### Finding the biaxial strain in the (0001) plane that gives ZrHf2Se6 (P-3m1) a set mean nearest-neighbour distance

At which biaxial strain in the (0001) plane does ZrHf2Se6 (P-3m1) reach a mean nearest-neighbour distance of 2.687 Å, within 0.001 Å? SevenNet-0+D3(BJ) calculations in SevenNet 0.13.0 answer this. Runs are possible only at -0.8, 0, +0.8 and +1.6 %.

First, at 0 %, the result is 2.678 Å.

Stretching a crystal usually moves its atoms apart. With the value too low, the search moves to +0.8 %, which gives 2.683 Å.

Drawing a straight line through the last two results gives roughly +1.44 %. The closest setting, +1.6 %, yields 2.689 Å.

Neither +0.8 % nor +1.6 %, adjacent settings whose results straddle 2.687 Å, is within the tolerance. The nearer result is that of +1.6 %, 2.689 Å, and interpolating between the two gives roughly +1.33 %.